Calculations with PBEsol in SIESTA 5.4.2 are made, one candidate after another, to find which of 8 films that contain selenium reaches a surface energy of 0.65 J/m² within 0.02 J/m². Earlier calculations provide the mean nearest-neighbour distance for every candidate. These values are given in the following table.

| candidate | crystal structure | film | mean nearest-neighbour distance (Å) |
|---|---|---|---|
| SnPbSe2(100) | P4/nmm | 8.7 Å | 2.840 |
| CuSe(10-10) | NiAs type | 6.7 Å | 2.504 |
| PdSe2(111) | Pa-3 | 10.9 Å | 2.532 |
| GeSb2Te2Se2(10-11) | R-3m | 7.1 Å | 2.703 |
| TaSeN(010) | P2_1/c | 11.5 Å | 2.188 |
| Cu2GeSe3(010) | Imm2 | 17.5 Å | 2.382 |
| Zn2SeS(11-20) | R3m | 5.8 Å | 2.328 |
| Mg2GeSe3(11-20) | P-3m1 | 7.9 Å | 2.603 |

The choice follows a trend seen in earlier results for films that contain selenium, in which a larger mean nearest-neighbour distance mostly goes with a lower surface energy. For Mg2GeSe3(11-20), the first candidate, the calculation yields 0.59 J/m². A smaller mean nearest-neighbour distance is called for, as the last value was too low. For CuSe(10-10), with a mean nearest-neighbour distance of 2.504 Å, the calculation gives 0.66 J/m². This crystal is the one sought, and the search concludes after two runs.